Pressure and the lattice parameter b of AlGa3O6 (Cm)

The goal is the pressure at which AlGa3O6 (Cm) has a lattice parameter b of 3.039 Å, to within 0.003 Å. Runs use PBE in VASP. Only the settings 0, 2.5, 5, 7.5 and 10 GPa are available for runs.

We start at 2.5 GPa and obtain 3.026 Å. The value so far is too low. Since pressure usually shortens the lattice parameters, the next setting is 0 GPa, which gives 3.040 Å. With this result inside the tolerance, the search is complete. An interpolation between the runs puts the exact value of 3.039 Å at about 0.18 GPa.